The aim is to find the strain along [0001] under uniaxial stress that gives Hf3Ti2N5 (R-3m) a mean nearest-neighbour distance of 2.209 Å, within 0.001 Å. This is worked out with a series of calculations using PBE in VASP. Results can be obtained for -2, -1, 0, +1 and +2 % and nothing in between.

The search opens at 0 %, with a result of 2.206 Å. Physics gives a clear hint here, since stretching a crystal usually moves its atoms apart. As the value so far is too low, the next step is +1 %, which yields 2.209 Å. That is close enough, and the search ends.